Which of 12 films with (110) faces has an electron affinity of 4.3 eV, within 0.1 eV? I worked through them one at a time with LAK calculations in VASP. Before these calculations, the geometries had already been relaxed with PBE.

Earlier calculations give the band gap of each candidate, listed in the table below.

<table>
<tr><th>candidate</th><th>crystal structure</th><th>film</th><th>band gap (eV)</th></tr>
<tr><td>NaLiCl2(110)</td><td>–</td><td>8 Å, Li at the surface</td><td>5.3</td></tr>
<tr><td>GeSe2(110)</td><td>I-42d</td><td>15.0 Å</td><td>1.9</td></tr>
<tr><td>NaCl(110)</td><td>–</td><td>8 Å, Na at the surface</td><td>5.1</td></tr>
<tr><td>AlAs(110)</td><td>zinc blende</td><td>10.1 Å</td><td>1.4</td></tr>
<tr><td>LiSi2N3(110)</td><td>Cmc2_1</td><td>13.8 Å</td><td>4.3</td></tr>
<tr><td>HfSiTe4(110)</td><td>Cmc2_1</td><td>7.6 Å</td><td>0.6</td></tr>
<tr><td>Y2Si2O7(110)</td><td>–</td><td>11 Å, O at the surface</td><td>4.6</td></tr>
<tr><td>NaLaO2(110)</td><td>I4_1/amd</td><td>10.2 Å</td><td>2.2</td></tr>
<tr><td>PbS(110)</td><td>rock salt</td><td>10.6 Å</td><td>0.4</td></tr>
<tr><td>Ga3In2N5(110)</td><td>–</td><td>8 Å, In at the surface</td><td>0.4</td></tr>
<tr><td>HgSe(110)</td><td>zinc blende</td><td>20.0 Å</td><td>0.2</td></tr>
<tr><td>HgTe(110)</td><td>zinc blende</td><td>14.1 Å</td><td>0.4</td></tr>
</table>

Among films with (110) faces, a larger band gap has mostly gone with a smaller electron affinity in earlier results. I relied on that when picking candidates. I began with HgTe(110). Its electron affinity comes out at 4.6 eV. This is too high, so a crystal with a larger band gap is next: AlAs(110), with 1.4 eV. It gives 4.3 eV. That matches 4.3 eV, so this is the crystal I was after, found in two runs.